The biaxial strain in the (0001) plane is adjusted until the density of MgZn3O4 (P3m1) lies within 0.01 g/cm³ of 5.03 g/cm³. Each run uses r2SCAN as implemented in VASP 6.6.1. Each calculation must use one of the settings -2, -1, 0, +1 and +2 %. Settings outside this list are not available.

A first calculation is made at +2 %. It yields 4.90 g/cm³. The value obtained so far was too low. It is known that stretching a crystal usually lowers its density. The next run therefore used +1 %, on the side this points to. It gave 4.93 g/cm³.

A linear estimate puts the target at roughly -2.3 %. The nearest setting, -2 %, gives 5.08 g/cm³. The last two runs suggest, by a linear estimate, a setting of about -1.0 %. The closest available one is -1 %. It gives 5.03 g/cm³. This value is within the tolerance. The search ends after four runs.